The task is to find, among 9 crystals that contain silicon, a crystal whose mean nearest-neighbour distance is 2.363 Å within 0.020 Å. I run PET-OMat-S in UPET for one candidate after another.

Below is the mean atomic mass of all candidates, known before the search.

\begin{tabular}{lrr}
\hline
candidate & structure & mean atomic mass (u) \\
\hline
HfSi2 & Fddd & 78.2 \\
Si9Sn & Cm & 37.1 \\
Si4Ge5Pb & I-4m2 & 68.3 \\
Si6Ge2SnC3 & Cm & 39.0 \\
Zr2TiPdSi4 & Pm & 56.1 \\
Hf2Si4Ge5C & P3m1 & 70.4 \\
Nb2CoNi2Si4 & P3m1 & 52.7 \\
Au7SiGe & P3m1 & 164.4 \\
TaSiC2 & P-4m2 & 58.3 \\
\hline
\end{tabular}

Among crystals that contain silicon, earlier results show that a higher mean atomic mass mostly comes with a larger mean nearest-neighbour distance. So I use the mean atomic mass to decide which candidate to try. My first calculation is for Zr2TiPdSi4, which gives 2.544 Å. This is too high, so I take a crystal with a lower mean atomic mass next: Si9Sn, whose mean atomic mass is 37.1 u. It gives 2.383 Å. So this crystal is the one I wanted, and I stop here.